Target: a Debye temperature of 227 K, within 10 K, among 12 crystals that contain zinc. Calculations run one candidate at a time, with SevenNet-l3i5 in SevenNet 0.13.0. From earlier calculations, volume per atom for each candidate is as follows.

\begin{tabular}{lrr}
\hline
candidate & structure & volume per atom (Å³) \\
\hline
MgZnCd4O6 & Cm & 15.3 \\
Zn4TeSe3 & P3m1 & 25.2 \\
Mn3Zn4Ni & Cmmm & 13.2 \\
Zn6TeS5 & P3m1 & 21.7 \\
Zn3CdO4 & Amm2 & 14.1 \\
HfZn4SnO8 & P2/m & 12.1 \\
Zn4TeSe2S & P-42m & 24.2 \\
Na2ZnTe2 & P2\_1/c & 30.7 \\
ScZn4InO7 & P6\_3/mmc & 12.9 \\
ZnHg5Te3Se3 & Cm & 32.6 \\
ZnHgO2 & P3m1 & 15.2 \\
MgZnGeSnO6 & R3 & 11.1 \\
\hline
\end{tabular}

In crystals that contain zinc, volume per atom is a useful guide, since earlier results mostly pair a larger volume per atom with a lower Debye temperature. The search begins with Zn3CdO4, whose Debye temperature is 304 K. The value lies above the target. A larger volume per atom is called for, and Zn6TeS5, at 21.7 Å³, gives 268 K. The last two results give a linear estimate of about 30.4 Å³ for the volume per atom. Among the remaining crystals Na2ZnTe2 is closest, at 30.7 Å³. It gives 146 K. To raise the result, the next crystal has a smaller volume per atom: Zn4TeSe3, at 25.2 Å³. Its calculation gives 216 K. A linear estimate from the last two results points to a volume per atom near 24.3 Å³. The closest remaining candidate is Zn4TeSe2S, at 24.2 Å³, which gives 234 K. Close enough to 227 K, so this crystal is the one looked for.